Among 9 films that contain aluminium, one is sought whose minimum direct gap equals 0.7 eV to within 0.1 eV. Calculations with PBE in Quantum ESPRESSO are made for a single candidate at a time. The candidates and their mean nearest-neighbour distance, as obtained in earlier calculations, are tabulated below.

```
candidate,crystal structure,film,mean nearest-neighbour distance (Å)
ScAl2N3(10-10),P-3m1,9.1 Å,1.9743
Al2Ga3P5(11-20),R3m,7.8 Å,2.3543
AlGaO3(100),C2/m,17.7 Å,1.8644
YAlGaN3(100),P2_1,15.3 Å,1.9528
Al2Ga2InAs5(010),Cm,6.2 Å,2.4920
Al2InP3(100),Cmc2_1,6.0 Å,2.3743
Sc3AlN4(11-20),R-3m,7.8 Å,2.0793
AlBN2(11-20),P3m1,8.6 Å,1.5969
Al2O3(11-20),R3m,7.6 Å,1.8062
```

Among films that contain aluminium, a larger mean nearest-neighbour distance has mostly gone with a smaller minimum direct gap in earlier results. This trend is used to choose which candidate to try.

A first calculation, for Al2InP3(100), returns 1.7 eV. The result lies above the target. The next choice, Al2Ga2InAs5(010), has a larger mean nearest-neighbour distance of 2.4920 Å and gives 0.7 eV. With this the search is complete after two runs: this is the crystal required.